## Searching films with (11-20) faces that contain silver for a target work function

This search covers 8 films with (11-20) faces that contain silver. The goal is a work function of 4.7 eV, within 0.1 eV. Each candidate is calculated in turn with LDA in VASP 6.6.1.

The table below lists the mean nearest-neighbour distance of each candidate. These values come from earlier calculations.

| candidate | crystal structure | film | mean nearest-neighbour distance (Å) |
|---|---|---|---|
| MgAg(11-20) | R-3m | 7.5 Å | 2.78 |
| CoAg(11-20) | WC type | 9.2 Å | 2.42 |
| AgAuSeS(11-20) | R3m | 4.0 Å | 2.37 |
| InAg2(11-20) | R3m | 6.1 Å | 2.73 |
| SrCuAgSi(11-20) | R3m | 8.4 Å | 2.57 |
| SrAgAs(11-20) | P6_3/mmc | 6.7 Å | 2.71 |
| Ag2F(11-20) | CdI2 type | 4.3 Å | 2.36 |
| Li3Ag2(11-20) | – | 8 Å, Ag at the surface | 2.55 |

Candidates are chosen with one trend in mind. In earlier results for films with (11-20) faces that contain silver, those with a larger mean nearest-neighbour distance mostly show a smaller work function. For SrAgAs(11-20), the first candidate, the work function is 4.3 eV. The last result is too low. A smaller mean nearest-neighbour distance should help, so SrCuAgSi(11-20) (2.57 Å) is calculated. It gives 3.8 eV. The result for SrCuAgSi(11-20) moved away from the target, against the rule of thumb. So the mean nearest-neighbour distance is not all that counts. The search goes on. With the result below the target, Ag2F(11-20) is selected next for its smaller mean nearest-neighbour distance of 2.36 Å. This yields 4.8 eV. This matches the target of 4.7 eV within the tolerance. The search ends with this crystal.